Among 12 films that contain silicon, we look for a crystal whose electron affinity equals 3.58 eV within 0.06 eV. Each candidate is calculated in turn with PBEsol in VASP.

We collect the band gap of the candidates, taken from earlier calculations, in the following table.

| candidate | crystal structure | film | band gap (eV) |
|---|---|---|---|
| Si3GeSn2(100) | I-4m2 | 8.3 Å, H-capped | 0.807 |
| SiGeN2O(001) | P2_1 | 19.2 Å | 2.791 |
| Si2N2O(010) | – | 8 Å, N at the surface | 3.007 |
| TiSiO4(010) | Cmmm | 6.3 Å | 1.414 |
| TiSiC2(11-20) | R3m | 9.5 Å | 0.755 |
| SiO2(110) | C222_1 | 8.7 Å | 5.118 |
| ZnSiP2(110) | I-42d | 7.6 Å | 0.841 |
| Lu2Si2O7(110) | C2/m | 15.8 Å | 4.174 |
| LaNbSi2O8(100) | I-4m2 | 6.9 Å | 2.596 |
| Sc2Si2O7(110) | C2/m | 5.1 Å | 3.694 |
| BaTlSiH(11-20) | P3m1 | 6.8 Å | 0.149 |
| SiGe3Sn2(100) | Imm2 | 6.3 Å, H-capped | 0.712 |

We rely on earlier results for films that contain silicon, in which a larger band gap mostly accompanies a smaller electron affinity, to select among the candidates.

The first candidate, BaTlSiH(11-20), gives 3.65 eV. The value exceeds the target, and we choose SiGe3Sn2(100), whose band gap is larger at 0.712 eV. It gives 3.79 eV. The result for SiGe3Sn2(100) moves away from the target, against the rule of thumb, so band gap alone does not determine the outcome. We continue the search. Since the result is too high, the next candidate has a larger band gap. For ZnSiP2(110) (0.841 eV), we obtain 4.67 eV. The calculation for ZnSiP2(110) runs against the rule of thumb and moves away from the target, so factors besides band gap play a role. We continue. To bring the value down, we select LaNbSi2O8(100), whose band gap of 2.596 eV is larger, and obtain 4.62 eV. Being above the target, this points to a crystal with a larger band gap, and Sc2Si2O7(110), at 3.694 eV, yields 3.29 eV. A linear estimate from the last two points suggests a band gap near 3.455 eV. The closest remaining candidate is Si2N2O(010), at 3.007 eV, giving 3.58 eV. The result identifies this crystal as the one sought.